For GeSn (zinc blende), the share of Sn replaced by Si is sought at which the bulk modulus equals 78 GPa, within 1 GPa. Calculations with PET-MAD-S 1.6, carried out in UPET 0.3.1, provide the answer. Calculations can be performed only at the following settings: 0, 25, 50, 75 and 100 %.

The first run, at 50 %, gives 62 GPa. This is too low. Since a single run does not show in which direction to proceed, a second run is made at 100 %. It gives 78 GPa. This result agrees with the target of 78 GPa within the tolerance, and the search ends after two runs.